# Matching a wanted minimum direct gap within crystals of space group P3m1

The task is to find which of 13 crystals of space group P3m1 reaches a minimum direct gap of 1.38 eV ±0.03 eV. Candidates are run one by one with r2SCAN in the unnamed plane-wave code. For all candidates the mean atomic mass is known already:

```
candidate    mean atomic mass (u)
Si5Sn                        43.2
AlInBN3                      32.4
Al2Ga3InN6                   38.5
AlIn5As3P3                   76.6
Mg3TeSeS                     51.9
Al2Ga4As3P3                  54.2
ZnCdTeSe                     96.1
GaInBN3                      39.6
ZnCd3Se4                     89.8
MgZnSnO3                     42.7
BeCd5Te4Se2                 103.3
LiInTe2                      94.2
In4AsP3                      78.4
```

Among crystals of space group P3m1, those with a higher mean atomic mass have mostly had a smaller minimum direct gap in earlier results. That guides which candidate to try.

I started with In4AsP3. Its minimum direct gap comes out as 0.74 eV. Too low. A lower mean atomic mass should help, so the next candidate is MgZnSnO3, with a mean atomic mass of 42.7 u. It gives 1.37 eV. This crystal fits, so the search stops.